Finding the biaxial strain in the (111) plane that gives Mg4SiPbO8 (F-43m) a chosen minimum direct gap

At which biaxial strain in the (111) plane does the minimum direct gap of Mg4SiPbO8 (F-43m) reach 3.048 eV, within 0.020 eV? Calculations with HSE06@PBE in GPAW answer this. Before these calculations, the structures had been relaxed with PBEsol. The available settings are 0, +1, +2 and +3 %, and no others can be run.

Starting at +1 %, the calculation gives 3.317 eV. This is above the target, and one run cannot tell which way to move. A second run at +3 % gives 3.052 eV. That meets the target within the tolerance, so the search finishes with two runs.